# On the biaxial strain in the (010) plane required for a given in-plane stress of Hf2GeSnO8 (Cmmm)

This section seeks the biaxial strain in the (010) plane that brings the in-plane stress of Hf2GeSnO8 (Cmmm) to -5.44 GPa within 1.00 GPa, using a series of PET-MAD-S 1.6 calculations in UPET. The set of settings at which calculations were possible is limited to -1.5, -0.75, +0.75 and +1.5 %.

The starting point is +1.5 %, for which the calculation returns 8.80 GPa.

Given that the present result is too high, and given that more stretching needs more tensile stress, the appropriate next setting is -0.75 %. It gives -4.99 GPa.

Since this agrees with the target of -5.44 GPa to within the tolerance, the search concludes after two runs.